At which biaxial strain in the (0001) plane does ScInN2 (R-3m) have a mean nearest-neighbour distance of 2.275 Å? Tolerance 0.003 Å. Runs use WC in SIESTA. We can compute at -2.4, -1.2, 0, +1.2 and +2.4 % and at no other settings.

First run at 0 %: 2.269 Å. Value too low at this point. Stretching a crystal usually moves its atoms apart, so we try +2.4 % next. The run gives 2.297 Å. Bracketed between 0 % and +2.4 %. At +1.2 %: 2.283 Å. There is no setting that works. 0 % gives a result on one side of 2.275 Å, +1.2 % on the other. Both are outside the tolerance. We keep 0 %, with 2.269 Å, as the closest. Between the two, a straight line reaches the target at about +0.5 %.

Full list of runs, in sequence:

| strain (%) | mean nearest-neighbour distance (Å) |
|---|---|
| 0 | 2.269 |
| 2.4 | 2.297 |
| 1.2 | 2.283 |